At which share of In replaced by Pb does the lattice parameter c of InO (I4/mmm) reach 9.69 Å, within 0.02 Å? SevenNet-0 calculations in SevenNet are used to find out. The accessible settings are limited to 0, 5.56, 10 and 25 %.

Starting from 0 % gives 9.58 Å. Too low a value from the first run, made at the outermost setting, leaves one side to search. Running 5.56 % next yields 9.64 Å. A straight line through the last two runs reaches the target at about 10.2 %. The nearest available setting is 10 %, which gives 9.69 Å. This meets the target within the tolerance, which ends the search.